This memo tracks a search on MgAl2SiO6 (P-3m1). The biaxial strain in the (0001) plane is varied until the in-plane stress is 6.17 GPa within 1.00 GPa. All runs use PBE+D3(BJ) in VASP 6.6.1. We can run at -3, -1.5, +1.5 and +3 % and at no other setting.

Start at -3 %. Result: -14.31 GPa. It is known that more stretching needs more tensile stress. The value is too low, so -1.5 % is the next setting. It gives -6.73 GPa. By a straight line through the last two results, the target lies at about +1.1 %. Closest setting: +1.5 %. It gives 6.06 GPa. This is within the tolerance. The search ends after three runs.